Calculations with PBE+D3(BJ) in VASP are used to find the biaxial strain in the (001) plane at which the volume per atom of Ti2CS2 (I4/mmm) comes to 16.501 Å³, to within 0.010 Å³. Calculations are available only at -1, -0.5, 0, +0.5 and +1 %.

The search begins at 0 %, where the result is 16.575 Å³.

So far the result is too high. It is known that stretching a crystal usually gives it more volume. The search therefore moves to −0.5 %, and the result there is 16.503 Å³.

This is within the tolerance of the target, and the search ends here.